**Biaxial strain in the (11-20) plane as a control on the volume per atom of SiO2 (P6_222)**

At which biaxial strain in the (11-20) plane would the volume per atom of SiO2 (P6_222) come to 13.744 Å³, within 0.040 Å³? We answered this with PBE+D3(BJ) runs in SIESTA. Runs were possible only at -3, -1.5, 0 and +1.5 %.

Starting at 0 %, we obtained 13.851 Å³. −1.5 % came next and gave 13.658 Å³. It was chosen because the value had been too high and stretching a crystal usually gives it more volume. The search ended without a match. −1.5 % and 0 % were adjacent settings whose results bracketed 13.744 Å³, yet both fell outside the tolerance. −1.5 % came closest with 13.658 Å³. Linear interpolation put the target at roughly −0.8 %.